### Finding the strain along [11-20] under uniaxial stress at which ZnTe (wurtzite) reaches a target density

Here the strain along [11-20] under uniaxial stress is varied until the density of ZnTe (wurtzite) comes to 5.641 g/cm³, allowing 0.004 g/cm³ either way. Each run is a Stillinger-Weber calculation in LAMMPS. Runs can be set up at -2, -1, 0, +1 and +2 %, but not at any setting other than these.

The first run, at −2 %, gives 5.684 g/cm³.

Here it helps to recall that stretching a crystal usually lowers its density. The value is currently too high, so the next run uses −1 % and gives 5.665 g/cm³.

A straight line through the last two runs reaches the target at about +0.3 %. The nearest available setting is 0 %, which gives 5.644 g/cm³.

That falls within the tolerance around the target, which ends the search.

Below is a summary of the runs discussed so far, listed in the order they were done.

| strain (%) | density (g/cm³) |
|---|---|
| −2 | 5.684 |
| −1 | 5.665 |
| 0 | 5.644 |